To find a crystal with a formation energy of -0.5126 eV/atom, within 0.0600 eV/atom, among 12 crystals of four elements, we calculate the formation energy of the candidates one by one, with PBEsol in the unnamed code.

From earlier calculations we already know the mean nearest-neighbour distance of every candidate. They are collected here.

```
candidate    structure  mean nearest-neighbour distance (Å)
PtIrWMo           Pmmm                                2.720
Ba3Ti2SnO9        Cmmm                                2.141
LiIn2AgS4          I-4                                2.445
ScGa2BN4            Cm                                1.768
HfTi2CN2          P3m1                                2.151
Li12Mn4SO11       Amm2                                1.891
AlGaCu2Se4         I-4                                2.394
Ti2Pt2SiGe         R3m                                2.525
AlGa3In2As6       P3m1                                2.479
AlIn2AsP2         P3m1                                2.489
Nb5VCoRh          Pmm2                                2.550
NbWSiC            P3m1                                2.299
```

In earlier results for crystals of four elements, the mean nearest-neighbour distance and the formation energy mostly rise together: a larger mean nearest-neighbour distance tends to come with a higher formation energy. This informs which candidate we take. We start with Li12Mn4SO11, which gives -1.7527 eV/atom. Since the value is too low, we pick a candidate with a larger mean nearest-neighbour distance. That is AlGaCu2Se4, at 2.394 Å, which yields -0.5274 eV/atom. With this crystal the target of -0.5126 eV/atom is met, and the search ends after two runs.